**Screening crystals that contain oxygen for a target elastic constant C11**

The task is to find, among 8 crystals that contain oxygen, a crystal whose elastic constant C11 is 108.07 GPa, with a tolerance of 7.00 GPa. Each candidate is calculated in turn using SevenNet-l3i5+D3(BJ) in SevenNet.

Previous calculations provide the formation energy of each candidate, and the table below gathers them together.

| candidate | structure | formation energy (eV/atom) |
|---|---|---|
| ZnSnO2 | I4mm | -1.2622 |
| NaTi2BiO6 | P4mm | -2.4812 |
| Cs3RbO2 | R-3m | -1.0791 |
| HfSi2SnO8 | I-4m2 | -2.7103 |
| TiSnPb2O6 | P4/mmm | -1.9016 |
| LuScBr2O2 | P4mm | -3.0002 |
| MgSnO2 | I4mm | -1.8513 |
| La5AlO9 | R3 | -3.4067 |

The choice is guided by earlier results for crystals that contain oxygen, in which those with a higher formation energy mostly have a lower elastic constant C11.

First, NaTi2BiO6 is calculated, giving 227.39 GPa.

As the result lies above the target, the next choice is MgSnO2, with a higher formation energy of -1.8513 eV/atom. It gives 107.66 GPa.

The result fits the target, so this is the crystal in question. In all, two runs were made.